We searched among 11 crystals that contain chromium for one with a degree of spin polarisation near the Fermi level of 48.7 %, within 2.0 %, calculating the degree of spin polarisation near the Fermi level with LDA in Quantum ESPRESSO 7.5 for one candidate at a time.

The candidates and their volume per atom, taken from earlier calculations, are summarised in the following table.

```
candidate  structure  volume per atom (Å³)
Cr3Te          Fm-3m                  13.1
Cr2TeSe         P4mm                  19.1
CrCoAs        P4/nmm                  12.1
Mn2CrAlN      P4/mmm                  10.2
ScMn2CrN      P4/mmm                  11.0
MnCrGe2      Heusler                  12.2
CrN        rock salt                   8.0
Mn2CrGaN      P4/mmm                  10.2
Li2CrSe2       P-4m2                  19.4
TiCrCN        P4/mmm                   8.8
CrCdFeCo       F-43m                  13.0
```

Earlier results for crystals that contain chromium show that those with a larger volume per atom mostly also have a higher degree of spin polarisation near the Fermi level, and this trend guided the choice among the candidates.

For the first candidate, Li2CrSe2, we obtain a degree of spin polarisation near the Fermi level of 98.5 %. As the value lies above the target, the search continued with CrCdFeCo, which has a smaller volume per atom of 13.0 Å³ and gives 43.1 %. A straight line through the last two results puts the target at a volume per atom of about 13.6 Å³. Of the candidates left, Cr3Te comes nearest, with 13.1 Å³. It gives 47.4 %. With agreement within the tolerance, this crystal is the one sought, found after three runs.